Target density of states near the Fermi level: a search over crystals of space group P-3m1 that contain silicon

We searched 8 crystals of space group P-3m1 that contain silicon for a density of states near the Fermi level of 0.68 states/eV per atom within 0.02 states/eV per atom, calculating one candidate at a time with r2SCAN in VASP 6.6.1. Prior to these runs, each structure was relaxed with PBE.

Known values of the mean atomic mass for the candidates:

| candidate | mean atomic mass (u) |
|---|---|
| Ni2PtSi6 | 53 |
| MgAu2SiO4 | 64 |
| SrZn2Si2 | 55 |
| ZrHfIn2Si2 | 93 |
| SrAl2Si2 | 40 |
| Co2PdSi6 | 44 |
| LiGa2AgSi2 | 52 |
| SiSn | 73 |

Among crystals of space group P-3m1 that contain silicon, a higher mean atomic mass has mostly gone with a higher density of states near the Fermi level in earlier results. The choice follows this. First up is SrAl2Si2: 0.09 states/eV per atom. Below the target, hence ZrHfIn2Si2 next, whose mean atomic mass of 93 u is higher. Result: 0.67 states/eV per atom. This lies close enough to the target of 0.68 states/eV per atom, which makes this crystal the answer.